Finding the biaxial strain in the (0001) plane at which WTeSe (P6_3mc) reaches a set volume per atom

Using LDA in SIESTA 5.4.2, I search for the biaxial strain in the (0001) plane that gives WTeSe (P6_3mc) a volume per atom of 21.31 Å³, with a tolerance of 0.04 Å³. Calculations can be run at -2.25, -1.5, -0.75 and 0 %, but not at values in between or beyond these.

My first run is at −0.75 % and gives 21.59 Å³.

The value so far is too high. Since stretching a crystal usually gives it more volume, I moved to −2.25 %, which gave 21.10 Å³.

A straight line through the last two runs reaches the target at about −1.61 %. The nearest available setting is −1.5 %, which gives 21.34 Å³.

With that, the target is met and no further runs are needed.